Matching the mean nearest-neighbour distance of SiO2 (Cc) to a goal through the pressure

The question here is at which pressure the mean nearest-neighbour distance of SiO2 (Cc) reaches 1.616 Å, within 0.001 Å. We answer it with PET-OMAD-S calculations in UPET 0.3.1. The available settings are limited to 0, 3, 6 and 9 GPa.

The first run, at 3 GPa, gives 1.612 Å.

Our current value is too low, and pressure usually brings the atoms closer together. The search therefore moves to 0 GPa, which gives 1.616 Å.

This run hits the target. At 0 GPa the value is 1.616 Å, and we needed two runs to get there.